We search for the biaxial strain in the (0001) plane that gives Cd2TeSe (R3m) a density of 5.293 g/cm³ within 0.020 g/cm³. The density is calculated with PBE in the unnamed plane-wave code. Only the settings -2.4, -1.2, 0, +1.2 and +2.4 % are available for calculation.

At 0 %, the first run yields 5.440 g/cm³. The search has so far given a value that is too high. We used the fact that stretching a crystal usually lowers its density to choose the next setting. That setting is +1.2 %. The result is 5.362 g/cm³. A linear estimate gives about +2.3 %. The nearest setting that can be used is +2.4 %. It gives 5.285 g/cm³. With 5.285 g/cm³, the run at +2.4 % meets the target of 5.293 g/cm³. The search used three runs.